### Step by step: choosing the biaxial strain in the (001) plane for a wanted strain normal to the plane in TiSiGe (C2/c)

Our goal was a strain normal to the plane of -0.3 %, within 0.1 %, for TiSiGe (C2/c). The question was which biaxial strain in the (001) plane gave this, and we found out by calculation with PBEsol in GPAW. We could only run calculations at -1.6, -0.8, +0.8 and +1.6 %, so we limited the search to these settings.

As a starting point we chose -0.8 %. The result was 0.2 %.
We were too high at this stage. Since a crystal that is stretched in a plane usually gets thinner across it, we moved to +0.8 %, on the side that should correct this. That run gave -0.2 %.
That was close enough, and the search ended here.